**Shear strain between [001] and [010] needed to reach a target minimum direct gap in Al4As3P (Amm2)**

Using PBEsol in the unnamed code, we determine at which shear strain between [001] and [010] the minimum direct gap of Al4As3P (Amm2) comes to 1.07 eV, within 0.01 eV. For this question, results exist at 0, +1.8, +3.6 and +5.4 % only.

We begin at 0 %, where the calculation gives 1.30 eV.

The search began at one boundary of the settings, where the value proved too high. Moving to the only side left, it tries +1.8 % and finds 1.24 eV.

Drawing a straight line through the last two points gives about +6.9 % for the target. The nearest setting we can use is +5.4 %. It gives 1.07 eV.

This is within the tolerance, so the search ends here.

The following table gathers the runs from the text above, kept in the order in which they were done.

| strain (%) | minimum direct gap (eV) |
|---|---|
| 0 | 1.30 |
| 1.8 | 1.24 |
| 5.4 | 1.07 |